## Setting the mean nearest-neighbour distance of Ti4IrW3Si8 (Pm) through the choice of strain along [010] under uniaxial stress

Using VASP with r2SCAN, we change the strain along [010] under uniaxial stress for Ti4IrW3Si8 (Pm) until its mean nearest-neighbour distance lies within 0.0006 Å of 2.4789 Å. The available settings are 0, +1, +2 and +3 %, and no others.

The run at +3 % comes first and returns 2.4899 Å. So far the result is too high, and stretching a crystal usually moves its atoms apart. The search therefore moves to +2 % and obtains 2.4898 Å. The change helped but was not enough. At +1 %, further along, the result is 2.4859 Å. A linear estimate based on the last two runs gives about −0.8 %. The closest setting available is 0 %, with 2.4787 Å. That meets the target 2.4789 Å within the tolerance. Search complete after four runs.